**Finding the pressure at which AlB5P6 (Amm2) reaches a given lattice parameter c**

We want to find the pressure that brings the lattice parameter c of AlB5P6 (Amm2) to 17.466 Å, with a tolerance of 0.009 Å, using r2SCAN+rVV10 calculations in VASP. The setting cannot be varied freely here, because results can be obtained at 0, 1.5, 3 and 6 GPa and at no other values.

A first calculation at 1.5 GPa yields 17.437 Å.
At this stage the value is too low. It is known that pressure usually shortens the lattice parameters, and so the setting 0 GPa should bring the value closer to the target. The run gives 17.483 Å.
The target of 17.466 Å falls between the results for 0 GPa and 1.5 GPa, two neighbouring settings, and neither of these results lies within the tolerance. The nearer is 0 GPa, at 17.483 Å. If the result changed linearly between the two settings, the target would be reached at about 0.6 GPa.